The biaxial strain in the (100) plane at which Zr3HfO8 (Pmm2) reaches the maximum zone-centre phonon frequency without LO shift I was after

For Zr3HfO8 (Pmm2), I searched for the biaxial strain in the (100) plane that sets its maximum zone-centre phonon frequency without LO shift to 671.7 cm⁻¹, within 0.8 cm⁻¹, using PBE in the unnamed code. I could only run the calculations at -1.6, -0.8, 0, +0.8 and +1.6 %, so the answer has to come from those settings.

My first run, at 0 %, gives 675.9 cm⁻¹.

That is too high, and one run does not tell me which way to go, so I tried +0.8 % next. It gives 671.9 cm⁻¹. This falls within the tolerance, and I stopped there.